The question for this entry: at which biaxial strain in the (0001) plane does the effective hole mass of Mo4Se7S (P3m1) reach 0.971 mₑ, within 0.007 mₑ? We answer it with PBE calculations in VASP. Before these calculations, all structures had been relaxed with PBE+D3(BJ). Only -0.5, 0, +0.5 and +1 % are available as settings for a run.

A first calculation at 0 % yields 1.053 mₑ. Too high, but one point says nothing about the direction. A second run at +1 % gives 0.975 mₑ. This is within the tolerance, and the search is complete after two runs.